Search over strain along [001] under uniaxial stress for a chosen density of HfTi4N5 (I4/m)

The density of HfTi4N5 (I4/m) was to be brought to 7.192 g/cm³, within 0.009 g/cm³, by choosing the strain along [001] under uniaxial stress. Each run used MACE-MPA-0 in MACE. Runs were possible only at 0, +1, +2 and +3 %.

The search started at +2 %, which gave 7.169 g/cm³. The value so far was too low. Since stretching a crystal usually lowers its density, the next run used 0 %, which gave 7.257 g/cm³. The target lay between the results at 0 % and +2 %, so the next run was at +1 %, between them. It gave 7.213 g/cm³. No setting met the tolerance. The target of 7.192 g/cm³ lay between the results for +1 % and +2 %, two neighbouring settings, but neither result came within the tolerance. The closest was +1 %, at 7.213 g/cm³. A linear interpolation between the two results reached the target at about +1.5 %.

Below is the full sequence of runs, given in the order they were performed.

| strain (%) | density (g/cm³) |
|---|---|
| 2 | 7.169 |
| 0 | 7.257 |
| 1 | 7.213 |